Calculations with rev-vdW-DF2 in CP2K were used to determine the pressure for which PdWSeS3 (P3m1) reaches a density of 7.08 g/cm³, within 0.03 g/cm³. The available runs are restricted to 0, 1.5, 3 and 4.5 GPa, and intermediate settings were not computed.

A first calculation at 0 GPa yields 6.67 g/cm³. The value so far is too low, and since pressure raises the density, the next run moved to 3 GPa, which gave 7.06 g/cm³. This lies within the tolerance around the target of 7.08 g/cm³, so the search ends after two runs.